A crystal with a chosen density among crystals of space group Amm2 that contain oxygen

Candidates from a set of 12 crystals of space group Amm2 that contain oxygen are calculated one at a time with PBE in VASP 6.6.1, until one shows a density of 7.61 g/cm³ within 0.10 g/cm³. The table below lists the mean atomic mass of each candidate, which is known beforehand.

| candidate | mean atomic mass (u) |
|---|---|
| CaZrSeO2 | 48.5 |
| Sr2ZrTiO6 | 41.0 |
| K4BiSbO5 | 51.6 |
| GeSnO3 | 47.9 |
| CsScHf2O6 | 63.1 |
| Ba4Nb2AlFeO12 | 50.5 |
| WMoO5 | 51.4 |
| Si2GeSnO8 | 31.3 |
| Ca2ScTaO6 | 40.2 |
| Cu3AuO8 | 43.0 |
| ZnCdSn2O4 | 59.9 |
| PbZrO3 | 69.3 |

Among crystals of space group Amm2 that contain oxygen, a higher mean atomic mass mostly goes with a higher density in earlier results. We use this trend to choose the next candidate.

1. We start with GeSnO3, whose density comes out at 5.72 g/cm³.
2. Since the result is too low, the next candidate has a higher mean atomic mass. For CsScHf2O6 (63.1 u), we obtain 7.21 g/cm³.
3. The straight line through the last two results meets the target at a mean atomic mass of about 67.2 u, so PbZrO3, with 69.3 u, comes next. It gives 7.67 g/cm³.

This crystal meets the requirement, and no further candidates need checking.